**Selection by formation energy within a set of crystals that contain lead**

The goal is to find, among 10 crystals that contain lead, a crystal with a formation energy of -0.496 eV/atom. A deviation of 0.100 eV/atom is accepted. The formation energy of each candidate is computed separately with RPBE in SIESTA 5.4.2. Earlier calculations provide one mean nearest-neighbour distance per candidate. The table lists these values.

```json
[
  {"candidate": "SnPbSO2 (P4/mmm)", "mean nearest-neighbour distance (Å)": 2.386},
  {"candidate": "SrTi2PbO6 (P4/mmm)", "mean nearest-neighbour distance (Å)": 2.153},
  {"candidate": "ZrHfPb2O6 (P4mm)", "mean nearest-neighbour distance (Å)": 2.164},
  {"candidate": "Cd3Pb3Te3Se2S (Cm)", "mean nearest-neighbour distance (Å)": 2.994},
  {"candidate": "CdPbTeSe (P3m1)", "mean nearest-neighbour distance (Å)": 2.869},
  {"candidate": "GeSn6Pb9 (R3m)", "mean nearest-neighbour distance (Å)": 2.965},
  {"candidate": "AuPb2 (I4/mcm)", "mean nearest-neighbour distance (Å)": 3.111},
  {"candidate": "Ba2SnPbO6 (Fm-3m)", "mean nearest-neighbour distance (Å)": 2.321},
  {"candidate": "ZrTiPb2O6 (P4mm)", "mean nearest-neighbour distance (Å)": 2.051},
  {"candidate": "BaTi2PbO6 (P4/mmm)", "mean nearest-neighbour distance (Å)": 2.175}
]
```

Within crystals that contain lead, the mean nearest-neighbour distances and formation energies from earlier results mostly rise together. A larger mean nearest-neighbour distance thus points to a higher formation energy. This guides which candidate is tried next.

1. Candidate one is ZrTiPb2O6. Its calculated formation energy is -2.418 eV/atom.
2. Too low, so we move to a larger mean nearest-neighbour distance. The candidate is CdPbTeSe, at 2.869 Å. The calculation yields -0.477 eV/atom.

The tolerance is met by this crystal. The search took two runs in total.